# Tuning the reflectance at 589 nm of SnS (Cmcm) through the strain along [010] under uniaxial stress

Calculations with rev-vdW-DF2 in VASP are used to find the strain along [010] under uniaxial stress at which the reflectance at 589 nm of SnS (Cmcm) comes to 53.90 %, within 0.10 %. The available runs cover -1.6, -0.8, 0, +0.8 and +1.6 % and nothing in between.

The search opens at 0 %, where the result is 54.96 %. That is too high, and a single run does not show which way to go, so a second run follows at -0.8 %. It gives 55.47 %. A linear estimate from the last two results points to about +1.66 %. We run the nearest available setting, +1.6 %, and get 53.86 %. The value meets the target of 53.90 % within the tolerance. The search is complete after three runs.

Here are all the runs from this search, in the order they were carried out.

```
strain (%)  reflectance at 589 nm (%)
0                               54.96
-0.8                            55.47
1.6                             53.86
```